**Step by step: choosing the strain along [001] under uniaxial stress for a wanted volume per atom in ZrTa2 (I4/mmm)**

The task was to find the strain along [001] under uniaxial stress that brought the volume per atom of ZrTa2 (I4/mmm) to 19.26 Å³, within 0.02 Å³. Each run was a PBEsol calculation done in VASP. We could only run calculations at -3, -1.5, 0, +1.5 and +3 %, so we limited the search to these settings.

The first run, at +3 %, gave 19.32 Å³.
At this point the value was too high. We knew that stretching a crystal usually gives it more volume, so we chose +1.5 % as the next setting, on the side that this pointed to. It gave 19.25 Å³.
This met the target of 19.26 Å³ within the tolerance, so we stopped.
An interpolation between the runs put the exact value of 19.26 Å³ at about +1.71 %.